There are 11 crystals of three elements to choose from. The aim is a minimum direct gap of 1.289 eV, within 0.100 eV. Candidates are calculated one after the other with WC in Elk 10.4.9. The geometries come from an earlier relaxation with PBEsol, a separate method.

The following table gives one known value per candidate, the mean atomic mass.

```
candidate                  mean atomic mass (u)
MgZn3Se4 (P3m1)                            67.0
ZrPtSn (half-Heusler)                     135.0
BaNaF3 (cubic perovskite)                  43.5
NaInS2 (R-3m)                              50.5
Ta2Cd2O7 (Fd-3m)                           63.5
Zn2TeS (R3m)                               72.6
ZnPbSe2 (P3m1)                            107.6
GaAlN2 (R-3m)                              31.2
Ag2PtF6 (P-3m1)                            58.3
Mg3NF3 (Pm-3m)                             20.6
NaTlI2 (P4/mmm)                           120.3
```

Earlier results for crystals of three elements help here. In them, mean atomic mass and minimum direct gap mostly move in opposite directions. The choice of candidate follows from this.

The first candidate is GaAlN2. Its minimum direct gap comes out at 2.794 eV.

This result is too high. A crystal with a higher mean atomic mass is tried next. That is MgZn3Se4, with a mean atomic mass of 67.0 u. It gives 1.373 eV.

This is within the tolerance of the target. This crystal is the one we were looking for.